**The maximum zone-centre phonon frequency without LO shift of GeSiC2 (R3m) as a function of the biaxial strain in the (0001) plane**

This part of the report searches for the biaxial strain in the (0001) plane that gives GeSiC2 (R3m) a maximum zone-centre phonon frequency without LO shift of 911.11 cm⁻¹, within 1.00 cm⁻¹, based on calculations with PBEsol in Quantum ESPRESSO 7.5. Only the settings 0, +1, +2 and +3 % were available for the runs.

A first run was made at 0 % and gave 931.63 cm⁻¹. Run one used an end setting and came out too high. That leaves settings on one side only. Next is +2 %, which gives 911.56 cm⁻¹. This meets the target of 911.11 cm⁻¹ within the tolerance, which brought the search to an end.